Candidates: 13 films that contain aluminium. Wanted: a band gap of 1.83 eV, allowing 0.07 eV. Each is calculated in turn with PBE in VASP. Previously calculated mean nearest-neighbour distance per candidate:

```
candidate           crystal structure                    film  mean nearest-neighbour distance (Å)
Sc5AlN6(100)                     C2/m                  14.1 Å                                 2.13
Al3NiCuIr(110)                   P4mm                   4.2 Å                                 2.50
AlCo(100)                        Pmmn                   6.7 Å                                 2.44
Al4C3(10-11)                     R-3m                   5.8 Å                                 1.94
AlCu3(100)                       Pmmn                   6.4 Å                                 2.59
Zr2Al3Ag3(100)                      –  8 Å, Ag at the surface                                 2.81
Sc2AlInN4(010)                   C2/m                   7.9 Å                                 2.06
Al4GaSb2As3(11-20)                R3m                   6.3 Å                                 2.51
MgAl(10-10)                      R-3m                   3.5 Å                                 2.86
GaAlN2(11-20)                     R3m                   7.9 Å                                 1.87
Al2Ga2PN3(110)                   Fmm2                   9.5 Å                                 1.93
Al2CoRu(110)                  Heusler                  10.4 Å                                 2.52
Sc2AlN3(10-10)                      –  8 Å, Sc at the surface                                 2.01
```

Within films that contain aluminium, earlier results suggest that a larger mean nearest-neighbour distance mostly means a smaller band gap. Candidates picked with that in mind.

First candidate: Al2CoRu(110), band gap 0.00 eV. The value is too low, so the next pick has a smaller mean nearest-neighbour distance. GaAlN2(11-20), with 1.87 Å, gives 1.79 eV. Match found: this is the crystal that was looked for. Search closed.